There are 11 single layers to choose from, and the aim is an effective electron mass of 1.241 mₑ, within 0.040 mₑ. Each candidate's effective electron mass is computed separately at the LDA level in GPAW 26.7.0 with local orbitals. The geometries used here are those obtained from an earlier relaxation with r2SCAN+D3(BJ).

From earlier work, the band gap is available for each of the candidates, and is collected in the following table.

| candidate | band gap (eV) |
|---|---|
| MoS2 | 1.60 |
| Ga2TeSe | 1.28 |
| Hf2Se3S | 0.48 |
| SnSeS | 0.93 |
| HfPtSe2S2 | 0.48 |
| Mo2SeS3 | 1.55 |
| W2TeSe2S | 1.45 |
| WMoTe2S2 | 1.28 |
| Sn2SeS3 | 1.04 |
| ZnSn5O6 | 2.62 |
| GaIn3Se3S | 1.38 |

The choice is guided by earlier results for single layers, in which the effective electron mass is mostly larger where the band gap is larger.

First in line is Hf2Se3S, with a calculated effective electron mass of 0.323 mₑ. The value lies below the target, and MoS2, whose band gap of 1.60 eV is larger, is tried next. The result is 0.439 mₑ. To raise the result, a candidate with a larger band gap is needed, and ZnSn5O6 (2.62 eV) is calculated next, giving 1.407 mₑ. With three runs completed, the search has to be left unresolved. Its guiding rule and the results to date would place the band gap of the wanted crystal between 1.60 eV and 2.62 eV, a window that none of the candidates not yet tried occupies. The nearest approach was ZnSn5O6's 1.407 mₑ.